## Matching the mean nearest-neighbour distance of GaCuS2 (P3m1) to a goal through the biaxial strain in the (10-10) plane

We want to find the biaxial strain in the (10-10) plane at which GaCuS2 (P3m1) has a mean nearest-neighbour distance of 2.2587 Å, give or take 0.0020 Å. To find it, we run PBE calculations in the unnamed plane-wave code. The available settings are limited to -2, -1, 0, +1 and +2 %.

At 0 %, the first calculation yields 2.2705 Å. Our current value is too high, and stretching a crystal usually moves its atoms apart. The search therefore moves to -1 %, which gives 2.2599 Å. This lies within the tolerance around the target of 2.2587 Å, and the search stops after two runs.